Sought: the strain along [11-20] under uniaxial stress at which SnC (P6_3mc) has a uniaxial stress of -1.5 GPa, within 0.3 GPa. Calculations with SevenNet-0 in SevenNet 0.13.0. Calculations can be run at -1.6, -0.8, +0.8 and +1.6 % and at no other settings.

At +1.6 %: 3.2 GPa.

As more stretching needs more tensile stress, a value that is too high points to +0.8 %. That run gives 1.6 GPa.

By a straight line through the last two runs, the target lies at about -0.75 %. Run at -0.8 %, the nearest available: -1.6 GPa.

The search is complete after three runs, as this result lies within tolerance.